## Reaching a target in-plane stress in Al2CdTe4 (I-4) by varying the biaxial strain in the (001) plane

Which biaxial strain in the (001) plane gives Al2CdTe4 (I-4) an in-plane stress of -1.43 GPa, within 0.10 GPa? We find out by calculation with LDA in VASP 6.6.1. Only the settings -3, -1.5, +1.5 and +3 % are open to us.

The first run, at +3 %, gives 0.99 GPa.

At this point the value is too high. A known fact helps here: more stretching needs more tensile stress. It points the search toward -1.5 %. The value for -1.5 % is -0.65 GPa.

By a linear estimate, the target lies at about -3.6 %. The nearest setting available is -3 %, which yields -1.44 GPa.

The result is close enough to -1.43 GPa. The search is complete after three runs.